# Matching a target mean nearest-neighbour distance within crystals of space group P-43m

This search covers 10 crystals of space group P-43m. The target mean nearest-neighbour distance is 2.07 Å, within 0.03 Å. Candidates are calculated one after the other with MACE-MPA-0 in MACE 0.3.16.

Known mean atomic mass of the candidates:

| candidate | mean atomic mass (u) |
|---|---|
| Ti4Pt4SnPb3 | 142.67 |
| Mg4Cu4AsP3 | 43.27 |
| SiSn7 | 107.38 |
| MgCu3O4 | 34.87 |
| Ga3AlN4 | 36.52 |
| Zn4TeSe3 | 78.25 |
| Ti4Pt4Si3Ge | 94.06 |
| Y4Pt4Ge3Sn | 122.71 |
| Mg4ReN4 | 37.72 |
| Sc4Pd3PtSb4 | 98.43 |

Among crystals of space group P-43m, a higher mean atomic mass mostly goes with a larger mean nearest-neighbour distance, according to earlier results. We use this to choose the next candidate.

1. Run 1 is for Zn4TeSe3. It gives 2.53 Å.
2. Too high. So the next candidate has a lower mean atomic mass. This is MgCu3O4, at 34.87 u. Result: 1.97 Å.
3. A linear estimate places the target near a mean atomic mass of 42.62 u. The next candidate is Mg4Cu4AsP3 (43.27 u), the closest of those remaining, with a result of 2.52 Å.
4. A straight line through the last two results puts the target at a mean atomic mass of about 36.40 u. Of the candidates left, Ga3AlN4 comes nearest with 36.52 u, and it gives 1.93 Å.
5. A straight line through the last two results puts the target at a mean atomic mass of about 38.12 u. Closest among those left is Mg4ReN4 (37.72 u), which gives 2.07 Å.

The result is within the tolerance. This crystal is the answer. The search took five runs.